The aim was to find the pressure at which the volume per atom of SiGe (P3m1) reached 20.778 Å³ within 0.070 Å³. This was determined from r2SCAN calculations in the unnamed code. The grid of settings comprised 0, 1.5, 3, 4.5 and 6 GPa only.

Starting at 3 GPa, we obtained 20.610 Å³.

The value obtained so far was too low. Since pressure lowers the volume per atom, the next run used 0 GPa, which gave 21.302 Å³.

The target lay between the results at 0 GPa and 3 GPa, so the next run was made at 1.5 GPa, between them. It gave 20.941 Å³.

No available setting reproduced the target of 20.778 Å³ within the tolerance. It lay between the results for the neighbouring settings 1.5 GPa and 3 GPa. The better of these was 1.5 GPa, with 20.941 Å³, and a straight line through both results crossed the target at approximately 2.2 GPa.

The table below lists the complete set of runs, ordered as they were carried out.

\begin{tabular}{lr}
\hline
pressure (GPa) & volume per atom (Å³) \\
\hline
3 & 20.610 \\
0 & 21.302 \\
1.5 & 20.941 \\
\hline
\end{tabular}